Calculations with the unnamed code, using PBE, are employed to determine the thickness of a film with (11-20) faces at which the band gap of ZnCdTeSe (R3m) equals 1.527 eV to within 0.020 eV. Calculations are, however, available only at 6.6, 10.9, 15.3 and 19.7 Å, so the answer must be drawn from these settings alone.

Starting at 15.3 Å, one obtains 1.135 eV. The value falls short of the target. Since one run alone does not reveal the direction of change, a further calculation is performed at 10.9 Å, yielding 1.303 eV.

Since the previous step fell short, the setting is advanced to 6.6 Å, where the result is 1.519 eV. This falls within the tolerance, and the search concludes after three runs.

All the runs discussed in this section are collected below, in order of execution.

| thickness (Å) | band gap (eV) |
|---|---|
| 15.3 | 1.135 |
| 10.9 | 1.303 |
| 6.6 | 1.519 |